Here the search runs over 15 point defects in crystals that contain zinc: the aim is a substitution energy of 2.1 eV, within 0.1 eV, and each candidate is calculated on its own with PET-OMat-S in UPET 0.3.1. The change in volume per atom of every candidate is known from earlier calculations and is listed here.

```
candidate,crystal structure,defect,change in volume (%)
Zn2SeS,P3m1,"In-doped, cell of 36 atoms",1.595
Cu2ZnSnSe4,I-4,"Mo-doped, cell of 32 atoms",2.542
MgZnGeSnO6,R3,"Al-doped, cell of 40 atoms",-1.927
Zn3Hg2Se5,R3m,"Fe-doped, cell of 30 atoms",-0.380
ZnCdSnO4,Pmma,"Sb-doped, cell of 28 atoms",0.810
Mg2Zn3CdO6,P3m1,"In-doped, cell of 48 atoms",0.510
MgZnSeS,P3m1,"Sb-doped, cell of 48 atoms",2.105
MgZnAl4O8,Cm,"In-doped, cell of 28 atoms",3.472
MgZn3O4,P3m1,"Cd-doped, cell of 32 atoms",2.171
MgZn2O3,P3m1,"Au-doped, cell of 36 atoms",1.720
LaZn,CsCl type,"Li-doped, cell of 32 atoms",0.541
SrZn2P2,P-3m1,"Ge-doped, cell of 30 atoms",0.947
Zn6Se5S,P3m1,"P-doped, cell of 48 atoms",0.353
Mg2ZnAg,Heusler,"Cu-doped, cell of 32 atoms",-1.182
ZnCdHgS3,P3m1,"Mn-doped, +2% biaxial strain in the (0001) plane, cell of 24 atoms",0.130
```

For point defects in crystals that contain zinc, past results indicate that the change in volume per atom and the substitution energy tend to rise together. A larger change in volume per atom therefore points to a higher substitution energy, which informs the next choice.

1. The search opens with Cu-doped Mg2ZnAg, and the result is 0.3 eV.
2. The last result is too low. Going to a larger change in volume per atom means Mn-doped ZnCdHgS3, with 0.130 %, and its result is 0.3 eV.
3. Since the value is below the target, a crystal with a larger change in volume per atom comes next. In-doped Zn2SeS, whose change in volume per atom is 1.595 %, yields 1.1 eV.
4. A straight line through the last two results puts the target at a change in volume per atom of about 3.426 %. The nearest of the remaining candidates is In-doped MgZnAl4O8, at 3.472 %, and it gives 3.1 eV.
5. A linear estimate from the two latest results places the target at about 2.534 % in change in volume per atom. Mo-doped Cu2ZnSnSe4, at 2.542 %, is the closest remaining candidate, giving 2.2 eV.

This is the crystal being sought, so the search ends here.